This section looks for the strain along [001] under uniaxial stress that brings the uniaxial stress of PdPtSiGe (Pm) to −1.4 GPa within 0.3 GPa. Each run is a PBEsol calculation in VASP 6.6.1. The settings we are able to run are -2, -1, +1 and +2 %, and no others.

The first setting is +2 %, which gives 2.7 GPa.

The result so far is too high. Since more stretching needs more tensile stress, the next run uses +1 %, which gives 1.4 GPa.

A straight line through the last two runs reaches the target at about −1.2 %. The nearest setting available is −1 %, which gives −1.5 GPa.

This value is close enough to the target, and we stop after three runs.